We seek, among 9 crystals that contain potassium, a crystal whose elastic constant C12 equals 73.9 GPa to within 3.0 GPa. Each candidate is computed in turn with MACE-MPA-0 in MACE.

As a starting point, the table below gives the mean nearest-neighbour distance of each candidate from earlier calculations.

```
candidate,structure,mean nearest-neighbour distance (Å)
KFeNiAs2,I-4m2,2.5469
KLaSn2O6,P4/mmm,2.2079
KScNb2O6,P4/mmm,2.1610
CsKSnCl6,F-43m,2.7486
KNaO,half-Heusler,2.6515
KLaCrO4,I4mm,2.0998
Rb3K3Bi2,P-6m2,3.7190
KBaZrNbO6,F-43m,2.2241
KVO2,P4/mmm,2.2653
```

Guided by earlier results for crystals that contain potassium, in which a larger mean nearest-neighbour distance mostly accompanies a lower elastic constant C12, the search picks candidates accordingly.

1. We begin with KScNb2O6, obtaining 106.6 GPa.
2. A larger mean nearest-neighbour distance is needed, and KFeNiAs2 (2.5469 Å) is calculated next, returning 32.4 GPa.
3. Linear estimation from the latest pair suggests a mean nearest-neighbour distance near 2.3311 Å, so KVO2 (2.2653 Å) is next, yielding 75.5 GPa.

This crystal is the one sought, and the search ends after three runs.